Adjusting the strain along [100] under uniaxial stress to set the uniaxial stress of ZrHfO4 (P2_1/m)

This section asks which strain along [100] under uniaxial stress gives ZrHfO4 (P2_1/m) a uniaxial stress of −2.603 GPa, within 0.300 GPa. Each run is a PET-OMat-S calculation in UPET 0.3.1. Runs can be carried out at -1, -0.5, +0.5 and +1 % but not in between or beyond these settings.

The search begins at +0.5 %, with a result of 1.256 GPa.

It is well established that more stretching needs more tensile stress. With the current value too high, the sensible next choice is −1 %, and it yields −2.678 GPa.

That is within the tolerance, so the search stops here.

Between the runs, an interpolation suggests that −2.603 GPa is reached exactly at about −0.971 %.